At what biaxial strain in the (001) plane does CuPd3 (Cmmm) have a volume per atom of 14.12 Å³, within 0.03 Å³? Calculations with PBEsol in GPAW answer this. Of all possible settings, only -1.6, -0.8, 0, +0.8 and +1.6 % are covered by calculations.

A first calculation at 0 % returns 13.91 Å³.

At this point the value is too low. From physics, stretching a crystal usually gives it more volume, so +0.8 % comes next, with a result of 14.04 Å³.

On a straight line through the previous two results the target falls at about +1.29 %. Running at +1.6 %, the nearest setting, gives 14.17 Å³.

No setting meets the target. Neighbouring settings +0.8 % and +1.6 % give results on either side of 14.12 Å³, both outside the tolerance. Of the two, +1.6 % comes closest with 14.17 Å³, and a linear interpolation places the target at about +1.29 %.